In this example we had 11 crystals of space group P4/mmm and wanted to find one with a basal-plane phonon-limited resistivity at 300 K of 35.40 μΩ cm, within 1.00 μΩ cm. We calculated the basal-plane phonon-limited resistivity at 300 K with PBEsol in the unnamed code, one candidate at a time. We began by looking up the Drude plasma energy of each candidate, which earlier calculations had already provided. These values are collected here.

| candidate | Drude plasma energy (eV) |
|---|---|
| Ti2GaCu | 4.14 |
| AlGaNi2 | 7.18 |
| ZrHfSiGe | 2.59 |
| TaCo2Cu | 2.79 |
| Y3Zn2Pd | 3.61 |
| Al3CuRu2 | 5.16 |
| HfNbCN | 7.44 |
| TiTaB2 | 6.33 |
| Ta2RuW | 4.26 |
| Al3NiRu2 | 5.39 |
| ZrTaGe2 | 4.33 |

Among crystals of space group P4/mmm, a higher Drude plasma energy had mostly gone together with a lower basal-plane phonon-limited resistivity at 300 K in earlier results. This pattern helped us decide which candidate to try. We started with TiTaB2. Its basal-plane phonon-limited resistivity at 300 K was 6.28 μΩ cm. Too low. We moved to a crystal with a lower Drude plasma energy and chose Y3Zn2Pd, at 3.61 eV. Its result was 35.15 μΩ cm. Its result fell within the tolerance of the target, and we ended the search after two runs.